At which biaxial strain in the (100) plane does the in-plane stress of Na4CuPdF8 (P-1) equal 0.425 GPa, within 0.100 GPa? Calculations with PBEsol in the unnamed plane-wave code settle it. Only -1.6, -0.8, +0.8 and +1.6 % can be used. Other settings are not available for runs.

The first run is at -0.8 %. It gives -0.489 GPa. So far the result is too low. Since more stretching needs more tensile stress, the search moves to +1.6 %. That run gives 0.962 GPa.

The last two runs define a straight line. It meets the target near +0.71 %. The run is made at +0.8 %, the nearest setting, and gives 0.488 GPa. The result meets the target of 0.425 GPa within the tolerance. The search stops after three runs.

This table repeats each run described above. The rows keep the original order.

| strain (%) | in-plane stress (GPa) |
|---|---|
| -0.8 | -0.489 |
| 1.6 | 0.962 |
| 0.8 | 0.488 |